What biaxial strain in the (001) plane brings the band gap of Si2N2O (Cmc2_1) to 5.683 eV, within 0.010 eV? This was settled by calculations with LDA, using CP2K. All structures used here had first been relaxed with PBEsol. Runs can only be carried out at the following settings: -2.4, -1.6, -0.8 and 0 %.

The search was started at -2.4 %, where 5.936 eV was obtained.

Since the first run already used an extreme setting and its value came out too high, the search could only continue in one direction. The next run was made at -0.8 %, which gave 5.754 eV.

A linear estimate from the last two runs puts the target at about -0.18 %, so the nearest setting available, 0 %, was used next. It gave 5.686 eV.

This lies within the tolerance, and the search was stopped after three runs.